Among films with (010) faces, a crystal with the wanted band gap

One candidate at a time, r2SCAN+D3(BJ) calculations in the unnamed code give the band gap of 8 films with (010) faces, with the aim of reaching 1.274 eV within 0.080 eV.

The following table lists the mean nearest-neighbour distance of each candidate, taken from earlier calculations.

| candidate | crystal structure | film | mean nearest-neighbour distance (Å) |
|---|---|---|---|
| GaIn2AsP2(010) | Cc | 18.5 Å | 2.43 |
| YTaO4(010) | P2/c | 11.1 Å | 1.95 |
| SrAgBiSe3(010) | P2_1/m | 8.4 Å | 2.72 |
| Zn2SiO4(010) | Pbam | 9.4 Å | 1.82 |
| Nb2As3P(010) | Cm | 6.7 Å | 2.50 |
| Ba3MoO6(010) | C2/m | 6.0 Å | 2.11 |
| SiGeO4(010) | Cmmm | 12.2 Å | 1.78 |
| AlGaInAs3(010) | Imm2 | 8.3 Å | 2.47 |

Since earlier results for films with (010) faces show that those with a larger mean nearest-neighbour distance mostly have a smaller band gap, the mean nearest-neighbour distance of each candidate offered a guide to where its band gap would lie.

The first result is that of Ba3MoO6(010): 2.923 eV. This is too high, so a crystal with a larger mean nearest-neighbour distance is next: AlGaInAs3(010), whose mean nearest-neighbour distance is 2.47 Å. It gives 1.289 eV. This is the crystal sought, since its result meets the target of 1.274 eV.